The task: find one of 8 crystals that contain nitrogen whose elastic constant C12 is 29.99 GPa, within 3.00 GPa. We calculate candidates one by one with optB88-vdW in SIESTA.

Earlier work gives us the formation energy for all candidates. The table collects them.

```
candidate  structure  formation energy (eV/atom)
ZrTiN2        P4/mmm                      −2.143
ZnSiN2          R-3m                      −0.637
TiN        rock salt                      −2.191
Y2InN3         P-3m1                      −1.483
Y4PN3          Pm-3m                      −1.824
B2PN           P-4m2                      −0.524
Y2PN          P4/mmm                      −1.667
Li2PbAsN      P4/mmm                      −0.207
```

We draw on earlier results for crystals that contain nitrogen. In these, a higher formation energy mostly means a lower elastic constant C12. That steers the choice. The search begins with Y4PN3, at an elastic constant C12 of 55.62 GPa. Above the target. Next comes Y2InN3, with a higher formation energy of −1.483 eV/atom. It gives 93.91 GPa. The rule of thumb fails for Y2InN3. Its value moves the wrong way. The formation energy explains only part of the trend. The search continues. We need a lower value, so we move to a higher formation energy. B2PN has −0.524 eV/atom and gives 30.34 GPa. That matches the target of 29.99 GPa, and we stop here after three runs.